Determination of the biaxial strain in the (001) plane at which NbCrO4 (I-4m2) reaches a target volume per atom

Objective: find the biaxial strain in the (001) plane at which the volume per atom of NbCrO4 (I-4m2) reaches 12.06 Å³ within 0.02 Å³. Each run is a PBEsol calculation in Quantum ESPRESSO 7.5. Runs are available only at the following settings: 0, +1, +2 and +3 %.

At 0 %, the calculated value is 11.83 Å³. The current result is too low. It is known that stretching a crystal usually gives it more volume. Accordingly, +2 % is chosen next. Result: 12.05 Å³. This value lies within the tolerance around the target of 12.06 Å³, so the search stops here.